Selecting one of the crystals of four elements by its effective electron mass

Calculations with PBEsol in FLEUR search 8 crystals of four elements for an effective electron mass of 0.11 mₑ, within 0.02 mₑ. One candidate is calculated at a time. All structures were first relaxed with PBE+D3(BJ). The values were then calculated on these structures.

The minimum direct gap of every candidate is known from earlier calculations. It is listed in the following table.

| candidate | minimum direct gap (eV) |
|---|---|
| LiAuICl (Pmm2) | 1.185 |
| WMoSe2S2 (P-6m2) | 0.703 |
| GaInSeS (R3m) | 0.444 |
| BiAsTeSe2 (R3m) | 0.379 |
| WMoTe2Se2 (P3m1) | 1.199 |
| InBiTeSe2 (R3m) | 1.089 |
| LuTlPI (R3m) | 2.261 |
| HfSnSe3S (P3m1) | 0.878 |

Earlier results for crystals of four elements show that those with a larger minimum direct gap mostly have a larger effective electron mass. This trend guided the choice of candidates.

The first candidate is WMoTe2Se2. Its effective electron mass is 0.45 mₑ. The result is above the target. So the next candidate has a smaller minimum direct gap: BiAsTeSe2, at 0.379 eV. It gives 0.11 mₑ. The crystal meets the condition. The search took two runs.